This section determines which pressure brings the volume per atom of SrCd4S5 (R-3m) to 21.383 Å³ within 0.080 Å³, using MACE-MPA-0 in MACE. Calculations are available only at 0, 1.5, 3 and 6 GPa.

The first run, at 0 GPa, gives 22.078 Å³. So far the value is too high. It is known that pressure lowers the volume per atom. The next run accordingly used 3 GPa and obtained 21.183 Å³. Since the results at 0 GPa and 3 GPa bracket the target, 1.5 GPa is chosen next. The value there is 21.603 Å³. No available setting meets the tolerance. The results for 1.5 GPa and 3 GPa, which are neighbours, bracket the target of 21.383 Å³ without reaching it. Of the two, 3 GPa comes closest at 21.183 Å³. Linear interpolation places the target at about 2.3 GPa.